Search over share of O replaced by N for a given maximum gap near the Fermi level of HfO2 (rutile)

The question is at which share of O replaced by N the maximum gap near the Fermi level of HfO2 (rutile) comes to 2.0 eV, within 0.1 eV. The runs use PBE in VASP. The crystal structures were relaxed beforehand with PBEsol, a different method. Calculations can be done at 0, 6.25, 12.5 and 25 % and at no other setting.

First run at 0 %. Result: 3.9 eV.

Run 1 was at an end of the available range. The value was too high. The search continues on the one remaining side. Setting 6.25 % gives 2.8 eV.

A straight line through the last two runs reaches the target at about 10.8 %. The nearest available setting is 12.5 %. It gives 2.3 eV.

The value moved toward the target but did not reach it. So the run at 25 % goes further. It gives 2.0 eV.

This matches 2.0 eV within the tolerance. The search stops after four runs.